Using Quantum ESPRESSO at the LDA level, we search for the biaxial strain in the (001) plane at which the mean nearest-neighbour distance of TaSF2 (P4/mmm) equals 2.110 Å within 0.002 Å. In the present work, only the settings -1, 0, +1 and +2 % were accessible to calculation.

The search starts at 0 % and returns 2.082 Å. The value obtained so far is too low. Since stretching a crystal usually moves its atoms apart, the next run used +1 %, which gave 2.097 Å.

From a linear estimate through the last two points, the target is expected near +1.9 %. We therefore run at +2 %, the closest available setting, and obtain 2.111 Å. With this result inside the tolerance, the search is complete after three runs in total.

All runs described above are collected in the table below, in chronological order.

| strain (%) | mean nearest-neighbour distance (Å) |
|---|---|
| 0 | 2.082 |
| 1 | 2.097 |
| 2 | 2.111 |